### Screening crystals of space group R3m by effective hole mass

The search looks among 11 crystals of space group R3m for one with an effective hole mass of 0.439 mₑ ± 0.020 mₑ. Candidates are calculated one by one with PBEsol in SIESTA 5.4.2. Earlier calculations already provide the band gap for each candidate. These values are:

\begin{tabular}{lr}
\hline
candidate & band gap (eV) \\
\hline
Mg5Se2S3 & 2.6 \\
Al5As3P2 & 1.3 \\
AlGaSbP & 0.4 \\
Mg2Cd3SeS4 & 1.7 \\
VTl3SeS3 & 1.5 \\
Ge4SnTe2Se3 & 0.4 \\
Mg2Zn3Te3Se2 & 0.8 \\
NaLaTeSe & 1.6 \\
Al5As4P & 1.3 \\
ZnCd3SeS3 & 1.2 \\
ScSbSe3 & 0.6 \\
\hline
\end{tabular}

For crystals of space group R3m, earlier results indicate that the effective hole mass is mostly larger where the band gap is larger. The choice of candidates follows this trend.

Candidate 1, Al5As4P, yields 0.256 mₑ.

To bring the value up, Mg2Cd3SeS4 is chosen for its larger band gap of 1.7 eV. It yields 0.451 mₑ.

The calculation for Mg2Cd3SeS4 gives 0.451 mₑ, which meets the target. In total, two runs were needed.